### Which of the films that contain aluminium has the minimum direct gap we want

The task is to find, among 8 films that contain aluminium, a crystal with a minimum direct gap of 3.50 eV, to within 0.10 eV, calculating one candidate at a time with PBE in VASP.

The earlier calculations give us the mean nearest-neighbour distance of every candidate, as the table shows:

```
candidate           crystal structure    film  mean nearest-neighbour distance (Å)
ZnAlInS4(11-20)                   R3m   4.0 Å                                2.350
AlGaSbP(11-20)                   P3m1   6.2 Å                                2.438
AlGaO3(0001)                      R-3  13.4 Å                                1.880
AlCuNCl(11-20)                   P3m1   9.7 Å                                1.979
Al2GaIn2Sb5(11-20)                R3m   9.0 Å                                2.736
NbAlO4(001)                      C2/m   6.2 Å                                1.875
Al2BiAs(11-20)                    R3m   8.6 Å                                2.549
Al3Ga2As3P2(100)                 Imm2   6.0 Å                                2.400
```

What guides the choice is a trend in earlier results for films that contain aluminium: where the mean nearest-neighbour distance is larger, the minimum direct gap is mostly smaller. First up is Al3Ga2As3P2(100), which gives 0.67 eV. Since that is too low, AlGaO3(0001), with a smaller mean nearest-neighbour distance of 1.880 Å, is next. Result: 3.53 eV. This is the one we wanted, and the search ends after two runs.